### Which number of layers gives AlSe (C2/m) the right minimum direct gap

The question here is at which number of layers the minimum direct gap of AlSe (C2/m) reaches 3.038 eV, within 0.020 eV. We'll answer it with r2SCAN+D3(BJ) calculations in VASP 6.6.1. We can only run it at 1, 2, 3 and 5 layers, so those are the settings to pick from.

We start at 5 layers and get 2.573 eV. Here the first run already used the outermost setting and landed too low. With only one side left to try, we take 2 layers, and the result is 2.797 eV. The last step helped but fell short. Going on to 1 layer, we get 3.038 eV. That lands inside the tolerance around the target of 3.038 eV, so we stop.